**Finding the share of Te replaced by Se that gives CaY2Te4 (P2/m) a chosen lattice parameter c**

For CaY2Te4 (P2/m), the lattice parameter c should reach 7.552 Å, within 0.030 Å. The share of Te replaced by Se needed is found with PBEsol in VASP 6.6.1. Calculations are available only at 0, 25, 50, 75 and 100 %.

The first run, at 100 %, gives 7.108 Å.

Too low at the end of the range: the first run leaves only one side to search. Running 50 % next gives 7.247 Å.

Continuing in the same direction, a run at 0 % gives 7.610 Å.

Between 0 % and 50 % the target must be crossed, so 25 % comes next. It gives 7.540 Å.

That lies close enough to the target of 7.552 Å, and the search stops here.

Below, each run appears in the order in which it was made.

| share replaced (%) | c (Å) |
|---|---|
| 100 | 7.108 |
| 50 | 7.247 |
| 0 | 7.610 |
| 25 | 7.540 |